ZrVSiGe (Pmm2): finding the biaxial strain in the (001) plane that gives a target strain normal to the plane

To find the biaxial strain in the (001) plane at which ZrVSiGe (Pmm2) has a strain normal to the plane of −1.7 %, within 0.4 %, a series of PBEsol calculations was run in VASP 6.6.1. Runs can be performed at -2.4, -1.2, +1.2 and +2.4 %, and at no settings in between.

The first run, at +2.4 %, gives −3.4 %. At this point the result is too low. It is known that a crystal that is stretched in a plane usually gets thinner across it. This points the search toward −1.2 %, where the value is 1.8 %.

From the last two runs, a linear estimate puts the target at about +1.2 %. The closest setting available is +1.2 %, and there the result is −1.7 %. Since this falls within the tolerance, the search is finished.